Finding a crystal with a given density among crystals that contain vanadium

Using VASP 6.6.1 with AM05, the density was computed candidate by candidate to find which of 11 crystals that contain vanadium comes to 9.132 g/cm³ within 0.200 g/cm³. Below, the candidates are listed together with their mean atomic mass, which is known beforehand.

```
candidate             mean atomic mass (u)
V3Pd (Cu3Au type)                    64.81
TaVO5 (I4mm)                         44.56
VPt4Ge (P-6m2)                      150.65
TaVMoC2 (R3m)                        70.37
TaVSiC (R3m)                         68.00
VNi2Sb (Heusler)                     72.52
TiVGe (I4/mmm)                       57.15
VNiSi (half-Heusler)                 45.91
NbVCO (P3m1)                         42.96
VCoSe4 (Cmmm)                        70.96
LuScV2O8 (I-4m2)                     37.48
```

For crystals that contain vanadium, earlier results indicate that the density is mostly higher where the mean atomic mass is higher. This relation was used to choose candidates.

To begin, TaVO5 is taken, giving a density of 4.337 g/cm³.

Since the value is below the target, the next choice is VNi2Sb, whose mean atomic mass is higher at 72.52 u. The result is 9.046 g/cm³.

Because this result lies within the tolerance, this crystal is the one sought, identified after two runs.